# A target formation energy among crystals that contain boron

We look among 13 crystals that contain boron for one whose formation energy is 0.5886 eV/atom, to within 0.0600 eV/atom. Each candidate is calculated separately with rev-vdW-DF2 in VASP 6.6.1. For every candidate, the volume per atom is available from earlier calculations. They are listed below.

```
candidate,structure,volume per atom (Å³)
AlB5P6,Pm,13.068
GaB2PN2,P3m1,9.509
Al3B5Sb8,Imm2,24.579
YAl3B2N6,Cm,10.681
YGa2BN4,P3m1,10.892
AlB5As6,Amm2,19.435
ScBN2,R32,11.434
FeB,I4_1/amd,7.933
GaInBN3,P6_3/m,14.007
AlGa2B3P6,P3m1,17.017
RuBPN,P-6m2,14.269
AlBAsN,Amm2,16.462
AlB3N4,Pm,7.613
```

Earlier results on crystals that contain boron link the two properties. Where the volume per atom is larger, the formation energy is mostly higher as well, and this guides which candidate to try.

AlB5P6 first. Its formation energy is -0.3109 eV/atom.

The result is below the target, so we move to a larger volume per atom. AlB5As6 has 19.435 Å³ and gives 0.4710 eV/atom.

Too low, so we go to a larger volume per atom: Al3B5Sb8 (24.579 Å³), which gives 0.5938 eV/atom.

That settles it. This crystal is the one looked for.